Here the search runs over 12 single layers that contain sulfur, seeking a minimum direct gap of 1.01 eV within 0.07 eV. We compute one candidate at a time, with SCAN in GPAW.

We already have the mean nearest-neighbour distance for each candidate from previous calculations:

| candidate | mean nearest-neighbour distance (Å) |
|---|---|
| GeSeS | 2.4677 |
| InBiS3 | 2.6636 |
| PtS2 | 2.3764 |
| Ga2SeS | 2.4021 |
| GaInSeS | 2.4986 |
| In2SeS | 2.5830 |
| SnSeS | 2.6274 |
| MoSeS | 2.4457 |
| ZnAl2S4 | 2.2541 |
| GaS | 2.3432 |
| AlS | 2.3133 |
| Sb2S3 | 2.7100 |

In earlier results for single layers that contain sulfur, candidates with a larger mean nearest-neighbour distance have mostly had a smaller minimum direct gap, which points the search in a useful direction.

The search begins with ZnAl2S4, which gives 2.17 eV.

The result lies above the target. We therefore move to GeSeS, with a larger mean nearest-neighbour distance of 2.4677 Å, and obtain 0.96 eV.

Since the result lies within the tolerance, this is the crystal sought and no further candidates need checking.